**Which of the films that contain tin came closest to the wanted work function**

Which of 11 films that contain tin had a work function of 3.607 eV, within 0.070 eV? To find out, we calculated the work function of one candidate at a time, using PBEsol in VASP. The mean nearest-neighbour distance of each candidate was already known from earlier calculations. We listed these values in the table below.

| candidate | crystal structure | film | mean nearest-neighbour distance (Å) |
|---|---|---|---|
| GeSn2N4(010) | P2_1/m | 5.0 Å | 1.901 |
| AlInAg4Sn2(010) | – | 10 Å, Al at the surface | 2.768 |
| Sr2AlSnP2(100) | – | 9 Å, Al at the surface | 2.556 |
| Al2CdSnSb4(010) | Cm | 6.7 Å | 2.698 |
| FeRu2Sn(110) | Heusler | 8.7 Å | 2.565 |
| LiCdAgSn2(001) | – | 10 Å, Cd at the surface | 2.767 |
| NaSnSb(10-10) | P6_3mc | 7.5 Å | 2.990 |
| IrSn(10-10) | NiAs type | 3.5 Å | 2.587 |
| RbSn3(0001) | P6_3/mmc | 8.1 Å | 3.122 |
| ZnSnSb2(001) | – | 14 Å, Sb at the surface | 2.872 |
| Li2SnPb(110) | Heusler | 5.0 Å | 2.947 |

We used a trend seen in earlier results for films that contain tin: those with a larger mean nearest-neighbour distance mostly had a smaller work function. This guided which candidate we picked.

The first candidate was GeSn2N4(010), and its work function came out as 5.734 eV. Since the value was too high, the next candidate needed a larger mean nearest-neighbour distance. We took IrSn(10-10) (2.587 Å), which gave 4.657 eV. We were above the target. Following the rule of thumb, we tried NaSnSb(10-10), whose mean nearest-neighbour distance of 2.990 Å is larger. The result was 3.575 eV. This was the crystal we had been looking for, so the search stopped here.